For Ge2TeS (Cm), we search for the biaxial strain in the (001) plane that brings the strain normal to the plane to 1.80 %, within 0.20 %. Each run uses r2SCAN in GPAW. Only the settings -2, -1, +1 and +2 % are available for a run, and the search stays within them.

Starting at +2 %, we find -1.65 %. At this point the value is too low. The next run uses +1 %, because a crystal that is stretched in a plane usually gets thinner across it, and it gives -0.83 %.

A linear estimate gives about -2.2 %. Since -2 % is the nearest available setting, we run it and get 1.74 %. The result falls within the tolerance, which completes the search.

The table lists each of these runs in turn, from first to last.

```
strain (%)  normal strain (%)
2                       -1.65
1                       -0.83
-2                       1.74
```